**On the biaxial strain in the (11-20) plane required for a given mean nearest-neighbour distance of Ta3SnS6 (P6_3/mcm)**

The aim was a mean nearest-neighbour distance of 2.4990 Å for Ta3SnS6 (P6_3/mcm), to within 0.0006 Å, by adjusting the biaxial strain in the (11-20) plane. The calculations used PBEsol in VASP 6.6.1. No settings other than -2, -1, 0, +1 and +2 % can be used for the runs.

At 0 %, the calculation gives 2.4960 Å.

At this point the result is too low. It is known that stretching a crystal usually moves its atoms apart, so the search moves to +1 %. This gives 2.4993 Å.

This meets the target within the tolerance. The search is complete after two runs.